Using VASP 6.6.1 with r2SCAN, we locate the pressure at which Pb2SeS (P4/mmm) reaches a lattice parameter c of 6.0421 Å to within 0.0060 Å. The available settings are limited to 0, 1, 2, 3 and 4 GPa.

The search begins at 0 GPa, which gives 6.0786 Å.

So far the result is too high. From physics, pressure usually shortens the lattice parameters. This points to 1 GPa, and the run gives 6.0431 Å.

This satisfies the tolerance, and the search concludes.